### Biaxial strain in the (001) plane and the mean nearest-neighbour distance of HfTiB2 (Pmc2_1)

Calculations with PBE in CP2K show at which biaxial strain in the (001) plane the mean nearest-neighbour distance of HfTiB2 (Pmc2_1) comes to 2.081 Å, within 0.002 Å. Only the settings -4.5, -3, -1.5 and 0 % are available for runs.

At 0 %, the first run yields 2.127 Å.

The value so far is too high. It is known that stretching a crystal usually moves its atoms apart. The next run therefore used -1.5 % and gave 2.113 Å.

A straight line through the last two runs reaches the target at about -4.9 %. The nearest available setting is -4.5 %. It gives 2.080 Å.

This meets the target of 2.081 Å within the tolerance. The search ends after three runs.